This entry determines the pressure at which the band gap of TlPbI3 (cubic perovskite) reaches 0.48 eV, within 0.05 eV, using MS2 calculations in GPAW. Of all possible settings, only 0, 2, 4 and 6 GPa are covered by calculations.

A first calculation at 0 GPa returns 1.22 eV. Too high a value at the very first setting, which lies at one end of the range, leaves settings on one side only. Of these, 4 GPa is tried next and gives 0.48 eV. That result meets the target of 0.48 eV within the tolerance, so no further runs are needed.